## Selecting one of the crystals of space group Imm2 by its minimum direct gap

A minimum direct gap of 0.34 eV, within 0.05 eV, is sought among 9 crystals of space group Imm2. Candidates are calculated one after another with HSE06 in VASP. Structure relaxation was done earlier, with PBEsol. The mean atomic mass is already available for each candidate. It is shown in the table.

```
candidate   mean atomic mass (u)
AlIn2Sb2P                  88.52
Ga3P2N                     47.52
AlGa2In2P5                 55.09
Al3P2N                     26.15
In2BSbAs2                  85.34
B3P2N                      18.06
SnPb2TeSe2                136.44
Zn5TeSe4                   77.04
YScInN3                    48.45
```

Among crystals of space group Imm2, a higher mean atomic mass mostly goes with a smaller minimum direct gap, according to earlier results. The search made use of this. The first calculation, for AlGa2In2P5, gives 2.17 eV. The result is above the target. So the next candidate has a higher mean atomic mass: SnPb2TeSe2, at 136.44 u. It gives 0.32 eV. This is the crystal that was looked for. No further crystals were checked.